Finding the pressure that gives Nb (bcc) a target change in volume per atom

The target here is a change in volume per atom of -1.90 % for Nb (bcc), accepted within 0.20 %. Runs at different values of the pressure are calculated with MACE-MPA-0 in MACE 0.3.16 until one meets it. No run can be made at settings other than 3, 6, 9 and 12 GPa.

Starting at 6 GPa, the calculation returns -3.38 %. The result lies below the target. With only one run, the direction is not yet known, so the next run is placed at 12 GPa. It gives -6.10 %. From the last two runs, a linear estimate puts the target at about 2.7 GPa. The run is made at 3 GPa, the nearest available setting, and gives -1.78 %. The run at 3 GPa gives -1.78 %, which meets the target of -1.90 %. The search took three runs.